The aim here is to identify, among 15 films that contain silicon, a crystal whose ionisation energy equals 4.3 eV within 0.2 eV. Candidates are calculated one after another with PBE in GPAW 26.7.0. The table below lists the mean nearest-neighbour distance of each candidate, taken from earlier calculations.

```
candidate,crystal structure,film,mean nearest-neighbour distance (Å)
SiSe2(110),I-42d,6.0 Å,2.2084
ScNbSi2(010),Pmn2_1,13.9 Å,2.5172
HfSiSe(100),P4/nmm,7.1 Å,2.6055
SiGe5C2(11-20),–,"7 Å, Si at the surface",2.0864
Ti2SiTe6(010),C2/m,3.6 Å,2.5900
SiGeO4(100),P2_1,13.2 Å,1.6431
Si2GeSnC2(100),I-4m2,3.5 Å,1.9747
HfSiO4(110),F-43m,8.8 Å,1.6859
BaLi2Si(100),Pmmn,4.7 Å,2.7299
NbSi2BiO8(100),I-4m2,10.3 Å,1.7416
SiGeN2O(010),Cm,6.0 Å,1.7011
Ge2SiN4(010),P2_1/m,4.6 Å,1.7540
SnSiO4(110),I4_1/amd,7.0 Å,1.7475
Si3GeC4(010),Cm,7.1 Å,1.7429
BeSiN2(110),I-42d,8.6 Å,1.7111
```

The choice is guided by a trend in earlier results for films that contain silicon: those with a larger mean nearest-neighbour distance mostly show a lower ionisation energy. For Ti2SiTe6(010), the first candidate, the calculation yields 5.2 eV. Being too high, this value points to a crystal with a larger mean nearest-neighbour distance. BaLi2Si(100), with 2.7299 Å, is calculated next and gives 2.4 eV. A straight line through the last two results places the target at a mean nearest-neighbour distance of about 2.6350 Å. Of the remaining candidates, HfSiSe(100) comes closest, with 2.6055 Å, and gives 4.9 eV. The search concluded without a result after three runs. Taken together with the guiding criterion, the computed values indicate a mean nearest-neighbour distance between 2.6055 Å and 2.7299 Å for the sought crystal, but no untried candidate lies within that range. Of the crystals studied, HfSiSe(100) came nearest, with 4.9 eV.